**Step by step: screening crystals of space group P4/mmm that contain arsenic for their Fermi velocity**

Using r2SCAN in VASP, we calculate the Fermi velocity of one candidate at a time, looking among 9 crystals of space group P4/mmm that contain arsenic for one that gives 8.58 ×10⁵ m/s within 0.10 ×10⁵ m/s.

The table below lists the mean nearest-neighbour distance of each candidate, taken from earlier calculations.

<table>
<tr><th>candidate</th><th>mean nearest-neighbour distance (Å)</th></tr>
<tr><td>GaTlAs2</td><td>2.787</td></tr>
<tr><td>AlGeAsSe</td><td>2.691</td></tr>
<tr><td>TlAuAs2</td><td>2.784</td></tr>
<tr><td>AlSnAsSe</td><td>2.807</td></tr>
<tr><td>AlPbAsSe</td><td>2.858</td></tr>
<tr><td>Zr2AsN</td><td>2.544</td></tr>
<tr><td>AlTlAs2</td><td>2.795</td></tr>
<tr><td>ScAlAs2</td><td>2.684</td></tr>
<tr><td>GaInAs2</td><td>2.791</td></tr>
</table>

For crystals of space group P4/mmm that contain arsenic, earlier results suggest that a larger mean nearest-neighbour distance usually goes with a higher Fermi velocity. This helps us decide which candidate to try.

First up is AlSnAsSe, for which we obtain 10.36 ×10⁵ m/s.

The result is above the target. Following the rule of thumb, we move to a smaller mean nearest-neighbour distance and choose ScAlAs2 (2.684 Å), which gives 6.43 ×10⁵ m/s.

A linear estimate from the last two results suggests a mean nearest-neighbour distance of about 2.751 Å. Among the crystals still left, TlAuAs2 is nearest, at 2.784 Å. Its result is 8.55 ×10⁵ m/s.

This lies within the tolerance, so the search ends with this crystal.